What biaxial strain in the (111) plane gives Mg3CdO4 (Pm-3m) the minimum direct gap we want?

The question here is which biaxial strain in the (111) plane brings the minimum direct gap of Mg3CdO4 (Pm-3m) to 2.96 eV, within 0.01 eV. We answer it with PBE calculations in VASP 6.6.1. Results can be obtained for -1.5, -1, -0.5 and 0 % and nothing in between.

At 0 %, the first calculation comes out at 2.85 eV.

The opening run sat at one end of the range of settings, and its value was too low. With only one direction left to explore, we move to -1 %, which produces 2.93 eV.

On a straight line through the last two points, the target sits at about -1.37 %. The closest setting available is -1.5 %, with a result of 2.96 eV.

This is close enough to the target of 2.96 eV, and the search stops.